The target was a mean nearest-neighbour distance of 2.130 Å for Ta7NbC2N2 (Pm), with a tolerance of 0.003 Å, and the setting to find was the biaxial strain in the (010) plane. All runs used r2SCAN in the unnamed plane-wave code. I was limited to runs at -3.6, -2.4, -1.2 and 0 %, so no intermediate settings were tried.

Starting at 0 %, I got 2.171 Å.

With the result too high, I used the fact that stretching a crystal usually moves its atoms apart to pick the side of the next step. −2.4 % gave 2.131 Å.

With that run inside the tolerance, the search was complete after two runs.